Among 14 crystals that contain tantalum, the search is for a crystal with a formation energy of -0.7524 eV/atom, allowing 0.1000 eV/atom. Each candidate's formation energy is computed in turn with PBE in VASP. Previous calculations have established the mean nearest-neighbour distance of all the candidates, which are summarised in the table below.

```
candidate              mean nearest-neighbour distance (Å)
TiTa4WC6 (P3m1)                                       2.21
Ta4CN2 (I4/mmm)                                       2.16
KNa3Ta2Nb2O12 (P-4m2)                                 2.14
TaNiSi2Ge2 (F222)                                     2.70
Li2TaNbO6 (C2/m)                                      1.98
TiTaSiGe (Cm)                                         2.59
TiTaSiGe (Pmmn)                                       2.58
LuTa2AlO8 (P2)                                        1.95
KTaO3 (Cmcm)                                          2.04
TaNbW (P3m1)                                          2.75
HfTa3Si3Ge (Pm)                                       2.55
TaW (P4/nmm)                                          2.79
ZrTaNbO6 (P3m1)                                       2.12
Ba2TaBiO6 (C2/m)                                      2.19
```

Among crystals that contain tantalum, previous calculations indicate that a larger mean nearest-neighbour distance usually goes with a higher formation energy. This trend informs which candidate to examine next.

1. Beginning with KTaO3, the formation energy is found to be -2.4929 eV/atom.
2. With the value below the target, HfTa3Si3Ge is chosen for its larger mean nearest-neighbour distance of 2.55 Å. Its result is -0.4070 eV/atom.
3. The result exceeds the target, and the search turns to a smaller mean nearest-neighbour distance. The choice is TiTa4WC6, at 2.21 Å, which yields -0.5623 eV/atom.
4. The last result lies above the target, which points to a crystal with a smaller mean nearest-neighbour distance. Ta4CN2, at 2.16 Å, produces -0.8188 eV/atom.

This crystal is therefore the one sought, and the search ends here.